## Crystals with the zinc-blende structure: search by Debye temperature

Which of the 13 crystals with the zinc-blende structure has a Debye temperature of 229.69 K, to within 20.00 K? Calculations with PET-MAD-S 1.6 in UPET 0.3.1 answer this, taking one candidate at a time.

The mean atomic mass of each candidate, known beforehand, is given in the table.

| candidate | mean atomic mass (u) |
|---|---|
| MgO | 20 |
| BeSe | 44 |
| HgS | 116 |
| AlAs | 51 |
| CuS | 48 |
| CuBr | 72 |
| SiGe | 50 |
| BAs | 43 |
| ZnTe | 96 |
| CuSe | 71 |
| CdS | 72 |
| NbC | 52 |
| YN | 51 |

The choice is guided by earlier results for crystals with the zinc-blende structure, in which a higher mean atomic mass was mostly accompanied by a lower Debye temperature.

Run 1: YN, 363.30 K.

The result exceeds the target. The next candidate has a higher mean atomic mass: CuBr (72 u), giving 172.71 K.

A linear estimate gives about 66 u for the mean atomic mass required. Among the candidates not yet calculated, CuSe is closest at 71 u. Its result is 210.03 K.

This is the crystal sought. The search is complete after three runs.